**The refractive index at 589 nm with excitons of crystals that contain oxygen: a search for a set value**

We search among 13 crystals that contain oxygen for one with a refractive index at 589 nm with excitons of 2.432. A difference of 0.030 is allowed. Each candidate is calculated in turn with HSE06+BSE in VASP. Before these calculations, all structures had been relaxed with r2SCAN.

Below is the energy of the first bright exciton of each candidate, as found in earlier calculations.

```
candidate                  first bright exciton (eV)
CaMoO4 (I4_1/a)                                 3.81
Sc2Ge2O7 (C2/m)                                 5.50
Sr2NbInO6 (Fm-3m)                               4.78
TaNbIn2O8 (P2)                                  4.57
ScZnGaO4 (R3m)                                  3.77
LiAlO2 (I-42d)                                  6.23
ScBO3 (R-3c)                                    5.47
HfGeO4 (I4_1/a)                                 5.88
Zr3HfO8 (P1)                                    5.23
Ti2SnPbO6 (I4mm)                                2.88
Hf3TiO8 (P-43m)                                 4.55
BeO (P4_2/mnm)                                  8.56
LiTaO3 (cubic perovskite)                       4.23
```

Among crystals that contain oxygen, a higher energy of the first bright exciton mostly goes with a lower refractive index at 589 nm with excitons. Earlier results show this. It guides our choice.

The first candidate is ScBO3. Its refractive index at 589 nm with excitons comes out as 1.982.

Too low. We need a lower energy of the first bright exciton, so we take Ti2SnPbO6 (2.88 eV). It gives 2.603.

A linear estimate through the two most recent results gives an energy of the first bright exciton of about 3.59 eV. Of the candidates still available, ScZnGaO4 lies nearest at 3.77 eV, and its result is 2.014.

The search is over, and it found nothing. By the results and the search rule, the energy of the first bright exciton of the wanted crystal should be between 2.88 eV and 3.77 eV. No untried candidate has a value there. The best result was that of Ti2SnPbO6, which gave 2.603.